## Strain along [001] under uniaxial stress needed to reach a target mean nearest-neighbour distance in TaNO (P2_1/c)

At which strain along [001] under uniaxial stress does the mean nearest-neighbour distance of TaNO (P2_1/c) reach 2.0353 Å, within 0.0004 Å? This is answered here by calculations with PBE in the unnamed plane-wave code. Keep in mind that runs exist only for -3.6, -2.4, -1.2 and 0 %, so the answer must be one of these settings.

A first calculation at 0 % yields 2.0338 Å. Run one used an extreme setting and fell short of the target. With only one direction left to try, -2.4 % came next and gave 2.0382 Å. The last two results, joined by a straight line, reach the target at about -0.8 %. Taking the nearest available setting, -1.2 %, gives 2.0355 Å. This is within the tolerance, so the search ends here.